Among 15 films that contain phosphorus, we look for a minimum direct gap of 1.232 eV, allowing a tolerance of 0.030 eV. The minimum direct gap is computed with PBEsol in GPAW 26.7.0, one candidate at a time.

The mean nearest-neighbour distance of each candidate is known from earlier calculations and is listed in the following table.

| candidate | crystal structure | film | mean nearest-neighbour distance (Å) |
|---|---|---|---|
| ScP(110) | rock salt | 3.7 Å | 2.49 |
| AlIn2Sb2P(010) | Imm2 | 8.8 Å | 2.61 |
| BaP2C(10-10) | R-3m | 7.5 Å | 1.99 |
| AlIn4SbP4(100) | I-4 | 14.0 Å | 2.49 |
| Sr3P4(010) | Fdd2 | 12.9 Å | 2.57 |
| InB2P3(100) | Imm2 | 3.4 Å | 1.99 |
| In2SbP(11-20) | R3m | 8.8 Å | 2.60 |
| BP(10-10) | wurtzite | 16.5 Å | 1.93 |
| BaCdPF(100) | P4/nmm | 8.6 Å | 2.55 |
| Al2AsP(010) | Pmc2_1 | 13.6 Å | 2.39 |
| AlP(110) | zinc blende | 9.7 Å | 2.35 |
| AlIn2P3(100) | I-4m2 | 8.1 Å | 2.44 |
| ZnSnP2(110) | I-42d | 4.0 Å | 2.36 |
| In2AsP(110) | I-42d | 8.5 Å | 2.55 |
| Al5Sb3P2(11-20) | – | 11 Å, P at the surface | 2.48 |

Earlier results for films that contain phosphorus show a tendency for the minimum direct gap to be smaller when the mean nearest-neighbour distance is larger. This is used to guide the selection. The search begins with Sr3P4(010). Its minimum direct gap is 0.914 eV. With the result below the target, we continue with AlP(110), whose mean nearest-neighbour distance is smaller at 2.35 Å. It gives 1.233 eV. This value agrees with the target of 1.232 eV within the tolerance, so this crystal is the one looked for.